We searched for the biaxial strain in the (001) plane that brings the in-plane stress of Ga3AlN4 (P-43m) to 4.74 GPa within 0.50 GPa, using PBEsol in VASP. The possible settings are -2, -1, +1 and +2 %, and no others.

The first run, at +1 %, gives 2.52 GPa. The current value is too low. More stretching needs more tensile stress, so +2 % is the next choice, and it gives 4.85 GPa. This lies close enough to the target of 4.74 GPa, and the search is complete after two runs.